Candidates: 11 crystals that contain gallium. Target: an effective electron mass of 0.426 mₑ, within 0.010 mₑ. Method HSE06, code unnamed, one candidate per run.

From earlier calculations, the band gap values are as follows.

```
candidate    structure  band gap (eV)
GaCu2BSe4          I-4           2.12
AlGa4P4N           R3m           0.92
YGaO3             R-3c           5.93
AlGaIn2S4        I-42m           0.47
LaGaO3            R-3c           5.50
AlGaCu2SeS3         P1           2.38
AlGaAg2O4        P-3m1           2.25
GdGaO3            C2/m           4.70
Li2GaInS4          I-4           3.69
GaAg2BSe4          I-4           1.92
Gd3GaO6             R3           5.39
```

Trend from earlier results, limited to crystals that contain gallium: larger band gap, mostly larger effective electron mass. Candidates are picked accordingly.

Run 1 is AlGaCu2SeS3. Its effective electron mass is 0.207 mₑ. The value is below the target, so GdGaO3 comes next. Its band gap, 4.70 eV, is larger, and its result is 0.375 mₑ. A linear estimate from the last two results gives a band gap of about 5.40 eV. The closest remaining candidate is Gd3GaO6 (5.39 eV), which yields 0.420 mₑ. This is the crystal that was looked for, after three runs.